We sought the pressure at which the change in volume per atom of Ti (hcp) reached -10.68 % to within 0.40 %, using PBEsol calculations in VASP. Only the settings 4, 8, 12 and 16 GPa were accessible to the calculations.

Starting at 8 GPa, we obtained -5.89 %. The result exceeded the target. To find the direction, a second run followed at 12 GPa, which gave -8.33 %.

A straight line through the last two runs reached the target at about 15.9 GPa. The nearest available setting was 16 GPa, which gave -10.52 %. This was within the tolerance, and the search ended after three runs.

The following table records each run in the sequence in which it was performed.

| pressure (GPa) | change in volume (%) |
|---|---|
| 8 | -5.89 |
| 12 | -8.33 |
| 16 | -10.52 |